Sought here is a crystal among 11 crystals of space group P4/mmm with a formation energy of -0.652 eV/atom, within 0.100 eV/atom. Values come from PBE in VASP 6.6.1, one candidate at a time. Each candidate's mean nearest-neighbour distance, known from earlier calculations, is shown in the table.

```
candidate,mean nearest-neighbour distance (Å)
LaHf2AgO6,2.21
CaPbSe2,3.05
ZrTa,2.92
LaYSc2O6,2.18
TaMoC2,2.21
TaAlW4Mo2,2.75
TiNbAl6,2.72
Ti2CN,2.14
Al2CuRh,2.60
CdCoO2,2.25
HfNbCN,2.25
```

Among crystals of space group P4/mmm, earlier results show that a larger mean nearest-neighbour distance mostly goes with a higher formation energy, and the choice follows this.

1. A first calculation, for LaYSc2O6, returns -3.206 eV/atom.
2. Since the result falls short of the target, ZrTa follows, with a larger mean nearest-neighbour distance of 2.92 Å, and yields 0.206 eV/atom.
3. Drawing a straight line through the last two points suggests a mean nearest-neighbour distance of roughly 2.73 Å, so TiNbAl6 (2.72 Å) is next. It gives -0.415 eV/atom.
4. From the last two results, a straight line points to a mean nearest-neighbour distance near 2.64 Å. Running Al2CuRh, at 2.60 Å, gives -0.643 eV/atom.

That matches the target of -0.652 eV/atom, so this is the crystal the search was looking for. Total: four runs.